Which pressure gives AlCoCu (Pm) the wanted lattice parameter b

This entry records a search over pressure for AlCoCu (Pm). The target is a lattice parameter b of 4.8277 Å, within 0.0040 Å, and each run is a PBE calculation in VASP 6.6.1. The available runs cover 0, 2.5, 5 and 7.5 GPa and nothing in between.

My first calculation is at 5 GPa. It gives 4.8522 Å.

With the value too high, I used what is known from physics: pressure usually shortens the lattice parameters. That pointed me to 7.5 GPa, and the run gave 4.8289 Å. That is close enough, so no further runs were needed.